# The minimum direct gap of W2Se3S (P3m1) as a function of biaxial strain in the (0001) plane, with a search for a target value

I look for the biaxial strain in the (0001) plane at which the minimum direct gap of W2Se3S (P3m1) comes to 1.133 eV, within 0.010 eV, using PBE+D3(BJ) in VASP. Only the settings -0.75, 0, +0.75 and +1.5 % can be calculated here.

The run at 0 % comes first and gives 1.318 eV. The value is too high. With only one run the direction is unknown, so I try +1.5 % next, which gives 1.129 eV. It meets the target of 1.133 eV within the tolerance, so I made no further runs. By interpolation between the runs, the value would be exactly 1.133 eV at about +1.468 %.